The task: find the share of Ni replaced by Rh that gives AlNi2Cu (Pmm2) a lattice parameter a of 2.6525 Å, within 0.0050 Å. We calculate with PET-OMat-S in UPET. The runs exist for 0, 25, 50, 75 and 100 %, and for no other settings.

We begin with 75 %. This gives 2.7024 Å. The result lies too high. A single run cannot show the trend. We test 100 % and get 2.7531 Å. We draw a straight line through the last two results. It hits the target near 50 %. We run at 50 %, the closest setting, and get 2.6906 Å. A straight line through the last two runs reaches the target at about 20 %. The nearest available setting is 25 %. It gives 2.6506 Å. We are within the tolerance now, and the search stops after four runs.